**Screening of crystals that contain titanium for exciton binding energy**

For 12 crystals that contain titanium, the question is which one reaches an exciton binding energy of 0.506 eV within 0.030 eV. One candidate after another is calculated with HSE06+BSE, using VASP. The calculations start from structures previously relaxed with r2SCAN. Earlier calculations give the refractive index at 589 nm with excitons of each candidate, as listed below.

| candidate | structure | refractive index at 589 nm, with excitons |
|---|---|---|
| CaTi2PbO6 | Pmm2 | 2.317 |
| TiSi3O8 | Cmmm | 2.048 |
| TiZn2SnO6 | R3 | 2.292 |
| CaTiO3 | R-3 | 2.197 |
| Ba3TiSn2O9 | P-3m1 | 2.261 |
| SrTiO3 | cubic perovskite | 2.521 |
| SrCaTi2O6 | R3 | 2.198 |
| MgTiO3 | R3c | 2.299 |
| HfTi3O8 | C222 | 2.427 |
| Sc2TiSnO7 | Cm | 2.097 |
| MgTiZnSnO6 | R3 | 2.195 |
| SrMgTi2O6 | Fm-3m | 2.489 |

Guided by earlier results for crystals that contain titanium, in which a higher refractive index at 589 nm with excitons mostly came with a smaller exciton binding energy, the search picks its candidates accordingly.

Calculation begins with CaTiO3, which gives 0.952 eV. This is too high, so a crystal with a higher refractive index at 589 nm with excitons comes next: HfTi3O8, whose refractive index at 589 nm with excitons is 2.427. It gives 0.502 eV. The result matches the target of 0.506 eV within the tolerance, so this is the crystal that was looked for.